We look for a crystal with a maximum gap near the Fermi level of 1.67 eV within 0.10 eV among 12 point defects in crystals that contain silicon. Each candidate gets its own r2SCAN calculation in VASP 6.6.1.

From earlier calculations we already know the distance to the site's neighbours of every candidate. The table collects these values.

\begin{tabular}{lrrr}
\hline
candidate & crystal structure & defect & mean distance to neighbours (Å) \\
\hline
Si5Ge & Cm & 16.7\% Sb & 2.5814 \\
Si9Ge & R3m & P-doped, cell of 30 atoms & 2.3706 \\
KAlSiO4 & P6\_3 & 4.17\% N & 1.7599 \\
Si5Ge7 & P3m1 & In-doped, cell of 36 atoms & 2.5522 \\
Al2Ga2SiO8 & Cm & 6.25\% N & 1.8652 \\
Si3Ge5 & Pmm2 & As-doped, cell of 32 atoms & 2.4971 \\
SiC & zinc blende & O-doped, cell of 54 atoms & 2.0108 \\
Zn4Si3GeN8 & P-4 & B-doped, cell of 32 atoms & 1.6483 \\
SiGe3O8 & Cmmm & Sb-doped, cell of 48 atoms & 1.9862 \\
SiGe2SnO8 & C2/m & 6.25\% Cl & 2.3775 \\
Sc2Si2O7 & C2/m & 25\% Pb & 2.3246 \\
Si5SnN8 & Pm & 4.17\% O & 1.6842 \\
\hline
\end{tabular}

We let earlier results guide the choice: for point defects in crystals that contain silicon, the maximum gap near the Fermi level is mostly smaller where the distance to the site's neighbours is larger.

1. A first calculation for P-doped Si9Ge yields 0.75 eV.
2. The result falls short of the target. Next comes O-doped SiC, whose distance to the site's neighbours is smaller at 2.0108 Å, and it yields 1.65 eV.

This meets the target 1.67 eV, so this crystal is the one we look for. The search ends after two runs.